## Choosing among point defects in crystals that contain magnesium by their substitution energies

The task is to find, among 10 point defects in crystals that contain magnesium, one whose substitution energy is 3.536 eV to within 0.100 eV. Each candidate is calculated separately with r2SCAN in VASP.

We begin from earlier calculations, which give the following distance to the site's neighbours for the candidates.

```json
[
  {"candidate": "Mg5ZnO6", "crystal structure": "C2/m", "defect": "N-doped, cell of 24 atoms", "mean distance to neighbours (Å)": 2.12},
  {"candidate": "Mg5Te3Se2", "crystal structure": "R-3m", "defect": "In-doped, cell of 30 atoms", "mean distance to neighbours (Å)": 2.98},
  {"candidate": "Mg2InAgTe4", "crystal structure": "I-42m", "defect": "Ge-doped, cell of 32 atoms", "mean distance to neighbours (Å)": 2.76},
  {"candidate": "Mg2Cd4TeSe5", "crystal structure": "P3m1", "defect": "Zn-doped, cell of 48 atoms", "mean distance to neighbours (Å)": 2.57},
  {"candidate": "MgIn7", "crystal structure": "Fm-3m", "defect": "Cd-doped, cell of 32 atoms", "mean distance to neighbours (Å)": 3.32},
  {"candidate": "Mg2AlIN2", "crystal structure": "I-4m2", "defect": "Co-doped, cell of 30 atoms", "mean distance to neighbours (Å)": 2.05},
  {"candidate": "MgCdC2O6", "crystal structure": "R-3", "defect": "Li-doped, cell of 40 atoms", "mean distance to neighbours (Å)": 2.13},
  {"candidate": "MgSe", "crystal structure": "rock salt", "defect": "As-doped, cell of 32 atoms", "mean distance to neighbours (Å)": 2.71},
  {"candidate": "Mg3CdO4", "crystal structure": "P-4m2", "defect": "Cu-doped, cell of 32 atoms", "mean distance to neighbours (Å)": 1.98},
  {"candidate": "Mg2BeCd2Te5", "crystal structure": "R3m", "defect": "As-doped, cell of 30 atoms", "mean distance to neighbours (Å)": 2.54}
]
```

In point defects in crystals that contain magnesium, as earlier results show, the substitution energy is mostly lower where the distance to the site's neighbours is larger. This points to which candidate to take.

We begin with Cd-doped MgIn7. Its substitution energy comes out as 0.358 eV. Too low. A smaller distance to the site's neighbours should help, so the next candidate is As-doped Mg2BeCd2Te5, with a distance to the site's neighbours of 2.54 Å. It gives 1.811 eV. To bring the value up, we pick a crystal whose distance to the site's neighbours is smaller: Co-doped Mg2AlIN2, at 2.05 Å. The result is 2.553 eV. The value falls short of the target, which points to a crystal with a smaller distance to the site's neighbours. Cu-doped Mg3CdO4 has 1.98 Å, and its calculation gives 4.902 eV. We can now state the result of the search. Based on what has been computed and on the rule that directed the choices, the distance to the site's neighbours we are looking for lies between 1.98 Å and 2.05 Å. No untried candidate falls within these limits. The closest result remains that of Co-doped Mg2AlIN2, at 2.553 eV.